Find, with PBE in GPAW, the strain along [0001] under uniaxial stress that gives ZrMoC2 (R-3m) a Fermi velocity of 4.81 ×10⁵ m/s within 0.01 ×10⁵ m/s. Runs are possible only at -3.6, -2.4, -1.2 and 0 %.

A first run at 0 % yields 4.86 ×10⁵ m/s. Since the first run, at an end setting, already gave a value that is too high, only one side is left. Next: −2.4 %, giving 4.76 ×10⁵ m/s. A linear estimate puts the target at about −1.2 %, so −1.2 % is next and gives 4.82 ×10⁵ m/s. This lies within the tolerance. Done after three runs.

Each run described so far appears below, first to last.

| strain (%) | mean Fermi velocity (×10⁵ m/s) |
|---|---|
| 0 | 4.86 |
| −2.4 | 4.76 |
| −1.2 | 4.82 |